Out of 15 crystals that contain tin, which one has a minimum direct gap of 3.2 eV, to within 0.1 eV? I calculated the candidates one by one with LDA in GPAW. Before these calculations, the structures had been relaxed with a different method, PBEsol. Here is the mean atomic mass of every candidate, which is already available.

| candidate | mean atomic mass (u) |
|---|---|
| Zn3Sn2Te4Se (Cm) | 102 |
| TiSnPb2S6 (Amm2) | 77 |
| GeSn3O8 (P2) | 46 |
| Si2GeSnO8 (C2/m) | 31 |
| Mg4SiSnO8 (F-43m) | 27 |
| BeSnAs2 (I-42d) | 69 |
| Ba2SrSn3O9 (Cmmm) | 57 |
| SnPbO3 (P4mm) | 75 |
| Ti4PdPt3Sn4 (P-43m) | 113 |
| Sn2CO6 (C222) | 38 |
| Ga4CdSnO8 (F-43m) | 46 |
| GeSnO4 (F-43m) | 43 |
| Ti2SnPb3O9 (Cm) | 65 |
| SrSnO3 (cubic perovskite) | 51 |
| SrCaSn2O6 (P4/mmm) | 46 |

In crystals that contain tin, the mean atomic mass and minimum direct gap have tended to move in opposite directions in earlier results: a higher mean atomic mass mostly means a smaller minimum direct gap. That guides the search.

For the first calculation I took Sn2CO6. The result is 1.7 eV.

Since the result is too low, I moved to a crystal with a lower mean atomic mass, namely Mg4SiSnO8 (27 u), which gives 3.1 eV.

With this result the crystal counts as a match for 3.2 eV, and no further candidates need to be checked.